The aim is to find the pressure at which the lattice parameter b of ZnSnO2 (Pm) reaches 3.292 Å, to within 0.010 Å. Calculations with PBE+D3(BJ) in VASP are used for this. Only the following settings can be calculated: 0, 4, 8, 12 and 16 GPa.

At 0 GPa, the first result is 3.397 Å.

8 GPa is chosen next because the value is too high and pressure usually shortens the lattice parameters. It gives 3.230 Å.

A linear estimate from the last two runs puts the target near 5.0 GPa. The closest setting available, 4 GPa, gives 3.299 Å.

The run at 4 GPa gives 3.299 Å, which meets the target of 3.292 Å.